# Pressure as a control on the mean nearest-neighbour distance of YSe (rock salt)

Using r2SCAN in VASP 6.6.1, we look for the pressure that brings the mean nearest-neighbour distance of YSe (rock salt) to 2.847 Å, within 0.002 Å. We treat the settings as a discrete list: 0, 1.5, 3 and 4.5 GPa. A run at any value outside this list is not possible.

At 0 GPa, our first run yields 2.880 Å. The last value is too high, and pressure usually brings the atoms closer together. So we step to 3 GPa, where the calculation returns 2.848 Å. That value lies close enough to the target, 2.847 Å, and we stop after two runs.